The question is which of 15 crystals that contain germanium reaches a minimum direct gap of 1.24 eV within 0.09 eV. Calculations with PBE+D3(BJ) in CP2K 2026.2 address one candidate at a time.

The formation energy of each candidate is known from earlier calculations:

| candidate | formation energy (eV/atom) |
|---|---|
| Li2GePbSe4 (I-4) | -0.618 |
| ZnAg2GeS4 (I-4) | -0.478 |
| Li2GePbS4 (I-4) | -0.826 |
| K3LiGe4 (Pnma) | -0.281 |
| Cs3LiGe4 (Pnma) | -0.274 |
| Si2Ge3SnN8 (Pm) | -0.291 |
| Si3GeSn2 (Imm2) | 0.144 |
| GeSn5N8 (Pm) | 0.297 |
| MgGeAs2 (I-42d) | -0.210 |
| GeSnP2 (R3m) | 0.091 |
| GeSbSe (Pnna) | -0.096 |
| Li2GeO3 (Cmc2_1) | -2.005 |
| Li2ZnGeO4 (C2/m) | -1.820 |
| GeAsSe (Pnna) | -0.137 |
| Ca4GeBr4 (P-43m) | -1.438 |

Among crystals that contain germanium, a higher formation energy mostly goes with a smaller minimum direct gap, according to earlier results. The search uses this. Li2GeO3 is calculated first: 3.73 eV. Too high. Next is GeAsSe, with the higher formation energy of -0.137 eV/atom, giving 1.29 eV. This meets the target. Result: GeAsSe, 1.29 eV, after two runs.